**Tuning the strain normal to the plane of Ni2SiGe (Pmn2_1) through the biaxial strain in the (010) plane**

I looked for the biaxial strain in the (010) plane at which Ni2SiGe (Pmn2_1) has a strain normal to the plane of 1.3 %, within 0.2 %. The runs used vdW-DF-C09 in SIESTA. We can only run it at -2, -1, +1 and +2 %.

At -2 %, the result was 2.6 %. We are too high at this point. It is known that a crystal that is stretched in a plane usually gets thinner across it. That points to +1 %, which gives -0.9 %. A straight line through the last two runs reaches the target at about -0.9 %. The nearest available setting is -1 %. It gave 1.3 %. This lies within the tolerance of the target. The search took three runs.